Search among crystals of four elements for a specified band gap

A crystal with a band gap of 6.419 eV, within 0.200 eV, was searched for among 12 crystals of four elements. To this end, the band gap was computed with GPAW 26.7.0, using HSE06@PBE, for one candidate at a time. Prior to these calculations, all structures were relaxed at the LDA level.

The table below summarizes the mean atomic mass of the candidates, which was known prior to the search.

| candidate | mean atomic mass (u) |
|---|---|
| Zr2SiGeO8 (I-4) | 34 |
| Sr3MgPtO6 (R-3c) | 53 |
| Li2TaSbO6 (R3) | 41 |
| MgZn2CdO4 (P3m1) | 41 |
| Li2TaNbN4 (C2/m) | 43 |
| NaLaSn2O6 (Pmm2) | 50 |
| Zn2GeSe2S2 (Fmm2) | 61 |
| La2YNbO7 (Ama2) | 52 |
| Zn3BeCd4Te8 (Pm) | 105 |
| Rb2CdSe2O6 (R-3m) | 49 |
| AlGaInAs3 (Pmn2_1) | 73 |
| Ca2ZrPbO6 (P4/mmm) | 47 |

For crystals of four elements, earlier results indicate that the band gap is mostly smaller when the mean atomic mass is higher. This relation was applied in selecting the candidates.

A value of 3.738 eV was obtained for the first candidate, Ca2ZrPbO6.

A crystal with a lower mean atomic mass was required, since the result was too low. For Zr2SiGeO8, with 34 u, the calculation yielded 6.322 eV.

This crystal is therefore the one that was sought, and the search was ended.